We determine the strain along [001] under uniaxial stress at which the maximum zone-centre phonon frequency without LO shift of MgSn3O4 (Cm) reaches 561.2 cm⁻¹ to within 0.6 cm⁻¹, using PBE+D3(BJ) calculations in the unnamed code. The search is restricted to the discrete settings -1.2, 0, +1.2 and +2.4 %.

Starting at -1.2 %, we obtain 566.0 cm⁻¹. The starting setting lay at the end of the available range and produced a value that was too high. Only settings on one side are thus admissible, and 0 %, tested next, gives 561.5 cm⁻¹. Agreement with 561.2 cm⁻¹ is thus achieved within the tolerance, concluding the search after two runs.